Among 10 crystals that contain yttrium, a crystal with a Young's modulus of 352.5 GPa, within 8.0 GPa, was sought by calculating the Young's modulus of one candidate after another with MACE-MPA-0 in MACE. The volume per atom of each candidate is known from earlier calculations and is listed in the following table.

<table>
<tr><th>candidate</th><th>volume per atom (Å³)</th></tr>
<tr><td>YAl2 (cubic Laves)</td><td>20.4</td></tr>
<tr><td>LuY2N3 (Immm)</td><td>14.4</td></tr>
<tr><td>Y2AsPO8 (I-42d)</td><td>26.6</td></tr>
<tr><td>GdY2N3 (P-3m1)</td><td>15.1</td></tr>
<tr><td>YAl3P2N2 (Cm)</td><td>16.8</td></tr>
<tr><td>YSc3In2N6 (Pmmm)</td><td>12.6</td></tr>
<tr><td>Y2ZnO4 (R3m)</td><td>14.9</td></tr>
<tr><td>YSc5N6 (P-3m1)</td><td>12.1</td></tr>
<tr><td>YAlO3 (R-3)</td><td>11.6</td></tr>
<tr><td>YOs4P12 (Im-3)</td><td>15.5</td></tr>
</table>

Among crystals that contain yttrium, a larger volume per atom has in earlier results mostly gone with a lower Young's modulus, which served as a guide in choosing the next candidate.

The initial candidate, YOs4P12, has a calculated Young's modulus of 268.8 GPa. The result lies below the target, and the search moves to a smaller volume per atom. For YSc5N6 (12.1 Å³) the calculation yields 357.4 GPa. Its result meets the target of 352.5 GPa within the tolerance, which identifies it as the crystal sought.